### Biaxial strain in the (001) plane and the density of NbCoSb (half-Heusler)

The task is to find the biaxial strain in the (001) plane that brings the density of NbCoSb (half-Heusler) to 8.96 g/cm³. A deviation of up to 0.02 g/cm³ is accepted. We use LDA in GPAW 26.7.0. Only the settings 0, +0.8, +1.6 and +2.4 % are available for runs.

The first run, at 0 %, gives 9.09 g/cm³. A value that is too high calls for a change of setting. Since stretching a crystal usually lowers its density, the change went toward +0.8 %. This gave 9.00 g/cm³. The value moved the right way but has not reached the target. We continue to +2.4 %. It yields 8.82 g/cm³. The target lies between the results at +0.8 % and +2.4 %. The next run is at +1.6 %, between the two. It gives 8.91 g/cm³. The search ends without a match. The settings +0.8 % and +1.6 % are neighbours, and the target of 8.96 g/cm³ lies between their results. Neither result is within the tolerance. The closest is +0.8 %, with 9.00 g/cm³. A straight line between the two results reaches the target at about +1.16 %.